# Which of the crystals of space group P3m1 that contain phosphorus has the required bulk modulus?

Which of 12 crystals of space group P3m1 that contain phosphorus has a bulk modulus of 54 GPa, to within 4 GPa? The bulk modulus is calculated with PBE in the unnamed plane-wave code, one candidate at a time. The table below gives the volume per atom of each candidate, taken from earlier calculations.

| candidate | volume per atom (Å³) |
|---|---|
| Ga3As2P | 22.72 |
| Al3GaIn2P6 | 22.63 |
| AlIn2Sb2P | 30.89 |
| AlIn2AsP2 | 25.42 |
| Al2InSbP2 | 25.57 |
| Ga3AsP2 | 21.77 |
| Al6Sb2As3P | 19.94 |
| Al3As2P | 22.59 |
| In2SbP | 31.28 |
| AlGaPN | 15.69 |
| AlBPN | 11.64 |
| Al2B2AsPN2 | 12.11 |

Among crystals of space group P3m1 that contain phosphorus, a larger volume per atom has mostly gone with a lower bulk modulus in earlier results, and this guides which candidate to try. We begin with In2SbP, and its bulk modulus is found to be 45 GPa. The result is below the target. The next candidate should have a smaller volume per atom, and AlIn2Sb2P, at 30.89 Å³, gives 46 GPa. Since the value is too low, we choose Al2InSbP2, with a smaller volume per atom of 25.57 Å³, and obtain 61 GPa. Taking the results so far together with the rule that has guided the search, the crystal we are looking for should have a volume per atom between 25.57 Å³ and 30.89 Å³. None of the candidates not yet tried falls within that range, so the search ends here. The closest result was that of Al2InSbP2, at 61 GPa.